Target: a mean nearest-neighbour distance of 2.4258 Å ± 0.0020 Å for MgRh6P4 (P-6m2), by adjusting the biaxial strain in the (0001) plane. Calculations: PBEsol, VASP 6.6.1. Only the settings -1, 0, +1 and +2 % are available for runs.

The search begins at 0 %, with a result of 2.4035 Å.
The value so far is too low. Since stretching a crystal usually moves its atoms apart, the next setting is +2 %, which gives 2.4249 Å.
This meets the target of 2.4258 Å within tolerance, and the search ends after two runs in total.